Problem: for Ni2PdPtGe4 (Pm), which biaxial strain in the (001) plane brings the density to 9.925 g/cm³ within 0.008 g/cm³? Each trial is a PBEsol calculation in GPAW. Only the settings 0, +0.75, +1.5 and +2.25 % can be used for runs.

Run 1, at 0 %, gives 10.040 g/cm³. With the value too high and given that stretching a crystal usually lowers its density, the search moves to +1.5 %. Result: 9.926 g/cm³. This is within the tolerance, and the search stops here, after two runs.